**Strain along [0001] under uniaxial stress and the mean nearest-neighbour distance of BeO (wurtzite)**

The aim is to find the strain along [0001] under uniaxial stress at which the mean nearest-neighbour distance of BeO (wurtzite) reaches 1.6412 Å, within 0.0010 Å. Calculations with PBEsol in VASP 6.6.1 are used to answer this. Runs can be carried out at -3.6, -2.4, -1.2 and 0 %, and at no other settings.

A first calculation is made at 0 % and gives 1.6459 Å. As the result is too high and stretching a crystal usually moves its atoms apart, the search moves to -1.2 %. That run gives 1.6410 Å. This lies within the tolerance, and the search ends.